Selection of a crystal with a prescribed effective electron mass from crystals of space group R3m that contain oxygen

This entry documents a search among 11 crystals of space group R3m that contain oxygen for an effective electron mass of 1.08 mₑ (tolerance 0.03 mₑ), evaluating candidates individually with PBEsol in Quantum ESPRESSO 7.5.

The band gap of each candidate is known from earlier calculations and is listed below.

```
candidate,band gap (eV)
HfSnO3,2.66
ZrHfSn2O6,2.63
BaMgSO,2.52
SrMgSO,2.24
Ca2Zn3O5,1.27
TlNO3,3.02
BaSrTi2O6,2.13
MgAlGaO4,2.96
Ca2ZrTiO6,2.87
AlBiO3,2.46
CaMgSO,2.12
```

The choice of candidate is guided by earlier results for crystals of space group R3m that contain oxygen: where the band gap is larger, the effective electron mass is mostly larger as well.

The first calculation, for Ca2Zn3O5, yields 0.25 mₑ.

This result is too low. A crystal with a larger band gap is therefore next. This is SrMgSO, with a band gap of 2.24 eV. It gives 0.30 mₑ.

Since the result is below target, TlNO3 is chosen for its larger band gap of 3.02 eV. It gives 1.61 mₑ.

On a straight line through the last two points, the target corresponds to a band gap of approximately 2.70 eV. The nearest remaining crystal, HfSnO3 (2.66 eV), gives 0.38 mₑ.

The straight line through the two most recent results reaches the target at a band gap of about 2.86 eV. Ca2ZrTiO6, whose band gap of 2.87 eV is nearest, yields 1.07 mₑ.

This value lies within the tolerance, which identifies the crystal sought. The search stops after five runs.